Among 12 crystals that contain phosphorus, we look for a shear modulus of 148 GPa, give or take 5 GPa. The candidates are calculated one after another using PBEsol in VASP.

For each candidate, the volume per atom is known from earlier calculations and appears below.

| candidate | structure | volume per atom (Å³) |
|---|---|---|
| Al2BP3 | Imm2 | 17.173 |
| Rb2BaMgP2O8 | P-3m1 | 13.811 |
| AlGa2InSb3P | Pm | 27.895 |
| BP | wurtzite | 11.550 |
| BaSnP2O8 | P-3m1 | 14.753 |
| ZnSiAsP | I2_12_12_1 | 20.002 |
| AlIn3P4 | P-4m2 | 24.038 |
| BaMg2P2 | P-3m1 | 24.491 |
| InBSbP | R3m | 21.542 |
| Al4SbP3 | P-43m | 22.448 |
| CrP | Pnma | 11.726 |
| AlGa4AsP4 | Imm2 | 20.642 |

We let earlier results for crystals that contain phosphorus guide the choice. In those, the ones with a larger volume per atom mostly have a lower shear modulus. For AlGa4AsP4, the first candidate, we obtain 50 GPa. Too low. We move to BP, whose volume per atom is smaller at 11.550 Å³, and get 164 GPa. The last two results, joined by a straight line, call for a volume per atom of about 12.826 Å³. We take Rb2BaMgP2O8, the nearest remaining match at 13.811 Å³, and get 40 GPa. Drawing a straight line through the two latest results suggests a volume per atom of about 11.842 Å³. The closest remaining candidate is CrP (11.726 Å³), which gives 149 GPa. That meets the target of 148 GPa, and this crystal is the one we were after.